The study seeks the biaxial strain in the (001) plane at which Ba2ZrPbO6 (I4/m) has a static permittivity of 29.02, within 0.60. We run PBEsol in VASP 6.6.1 to find it. Runs are available at -0.8, 0, +0.8 and +1.6 % and at no other setting.

The search begins at 0 %, which gives 31.30.

The value lies above the target. With only one run, the direction is unclear, so a second run at +1.6 % follows and gives 40.19.

The last step goes the wrong way, so we try -0.8 %, on the other side. It gives 28.82.

The result lies within the tolerance, which ends the search after three runs.

Between the runs, the value would reach exactly 29.02 at about -0.735 %.